Goal: a minimum direct gap of 1.01 eV, within 0.20 eV, among 13 crystals that contain barium. Candidates are calculated singly with HSEsol in VASP 6.6.1. All calculations start from structures that had been relaxed with r2SCAN. The mean atomic mass of each candidate is already known and is listed below.

| candidate | structure | mean atomic mass (u) |
|---|---|---|
| Ba2ZrHfO6 | P4/mmm | 64 |
| Ba2TiPbO6 | Amm2 | 63 |
| BaS | rock salt | 85 |
| BaO | rock salt | 77 |
| BaCaHf2O6 | P4/mmm | 63 |
| BaSrSn2Se6 | Imm2 | 94 |
| Ba2TaGaO6 | Fm-3m | 62 |
| BaCaTi2O6 | Amm2 | 37 |
| BaTiO3 | I4/m | 47 |
| BaSe | rock salt | 108 |
| Ba2YTaO6 | Fm-3m | 64 |
| Ba2AgSb | Heusler | 126 |
| Ba2TaAlO6 | Fm-3m | 58 |

For crystals that contain barium, earlier results link mean atomic mass and minimum direct gap: where the mean atomic mass is higher, the minimum direct gap is mostly smaller. This trend guides the choice. For the first candidate, Ba2TaGaO6, the result is 5.40 eV. This is too high, so the next candidate has a higher mean atomic mass: Ba2AgSb, at 126 u. It gives 0.90 eV. The match is within the tolerance, so the search over crystals is complete.